To find the strain along [0001] under uniaxial stress at which NbB2 (P6/mmm) attains a uniaxial stress of -1.107 GPa, within 0.200 GPa, we performed a series of MACE-MPA-0 calculations with MACE. Since runs are possible only at -1, -0.5, +0.5 and +1 %, the answer is restricted to these values.

The first calculation, at +1 %, gives 2.450 GPa. It is known that more stretching needs more tensile stress. As the current result was too high, this pointed to +0.5 % as the next setting, and the run there gave 1.213 GPa.

A straight line through the last two results reaches the target at about -0.44 %. The nearest available setting is -0.5 %, which gives -1.193 GPa. The result is thus within the tolerance, and the search concluded after three runs in total.